Searching crystals of space group Pm that contain copper for a target Young's modulus

Target: a Young's modulus of 44.9 GPa, within 5.0 GPa, from a pool of 9 crystals of space group Pm that contain copper. Each run covers one candidate, using SevenNet-l3i5 in SevenNet 0.13.0. For each candidate, the formation energy from earlier calculations is as follows.

```
candidate,formation energy (eV/atom)
NiCu8Ag6Pt,0.073
Cu2AgGe,0.066
NiCu4Ag,0.083
Zr2CoCu,-0.237
Co3NiCu4,0.074
Co3CuAg2Ir6,0.128
Co8CuAg2Ir,0.163
CuAg2Ir9,0.102
Ni2Cu3AgSn2,-0.030
```

For crystals of space group Pm that contain copper, earlier results mostly pair a higher formation energy with a higher Young's modulus. Candidates are picked with this in mind.

First up is NiCu8Ag6Pt: 89.0 GPa. With the result too high, we turn to Ni2Cu3AgSn2, which has a lower formation energy (-0.030 eV/atom). Result: 69.4 GPa. Above target, so we choose a lower formation energy. Zr2CoCu (-0.237 eV/atom) gives 45.5 GPa. With this result, the crystal that was looked for is found after three runs.